### Tuning the in-plane stress of AlNiCuMo (P4mm) by biaxial strain in the (100) plane

Looking for the biaxial strain in the (100) plane that gives AlNiCuMo (P4mm) an in-plane stress of −5.2 GPa (within 0.5 GPa). Using PBEsol in GPAW 26.7.0. The available settings are -2, -1, +1 and +2 %. Nothing in between can be run.

At +1 % the value is 2.8 GPa.

So far the value is too high. We know that more stretching needs more tensile stress. That points to −2 %, which gives −5.3 GPa.

The result is within the tolerance. The search is finished after two runs.